This section traces a search for the shear strain between [1-100] and [0001] at which the mean nearest-neighbour distance of InCu2Pd2SnBi2 (P3m1) equals 2.631 Å, within 0.001 Å, based on LDA calculations performed in SIESTA 5.4.2. It should be kept in mind that the calculations were restricted to 0, +1.12, +2.25 and +3.38 %.

The search opens with a run at +1.12 %, which gives 2.638 Å. The value is too high, but with only one point the direction is unclear. A run at +2.25 % gives 2.631 Å. This meets the target of 2.631 Å within the tolerance, which concludes the search after two runs.